We want the Poisson's ratio of C (diamond) to come to 0.107, within 0.003, and ask which biaxial strain in the (001) plane achieves this. The answer comes from PBEsol calculations in Quantum ESPRESSO. The choice is restricted to -3, -1.5, 0, +1.5 and +3 %, since these are the only settings at which a run can be made.

Starting at -1.5 %, we find 0.094. We are below the target, and one run cannot show the way. A second run, at 0 %, gives 0.079. By a straight-line estimate from the two latest runs, we need about -2.8 %. The closest setting is -3 %, which gives 0.108. This result lies within the tolerance, which completes the search.